Reaching a chosen volume per atom in Al2O3 (corundum) by adjusting biaxial strain in the plane normal to [001]

The question here concerns Al2O3 (corundum): what biaxial strain in the plane normal to [001] brings its volume per atom to 8.38 Å³, give or take 0.02 Å³? Calculations with PBEsol, carried out in the unnamed code, provide the answer. A run is possible at each of -3, -2.25, -1.5, -0.75 and 0 %, and these are the only settings we can use.

The search opens with a run at 0 %, and the result is 8.56 Å³. The result up to this point is too high. It is known that stretching a crystal usually gives it more volume, so the setting has to be shifted accordingly, and with -1.5 % the calculation gives 8.37 Å³. This meets the target of 8.38 Å³ within the tolerance, and so the search is finished. An interpolation between the runs places the setting for exactly 8.38 Å³ at about -1.421 %.